I searched for the biaxial strain in the (001) plane at which the calculated mean nearest-neighbour distance of MoGe (P2_13) equals 2.508 Å within 0.001 Å. All runs used PBE in VASP. I could run the calculations only at the following settings: -1, 0, +1 and +2 %.

My first calculation was made at +1 % and gave 2.516 Å. It is known that stretching a crystal usually moves its atoms apart. Because the current value was too high, this pointed to −1 % as the next setting, and the run there gave 2.499 Å.

According to a linear estimate, the target lies at about +0.1 %. The run at 0 %, as close to this as the settings allow, gave 2.508 Å. The result meets the target of 2.508 Å within the tolerance, which ended the search after three runs.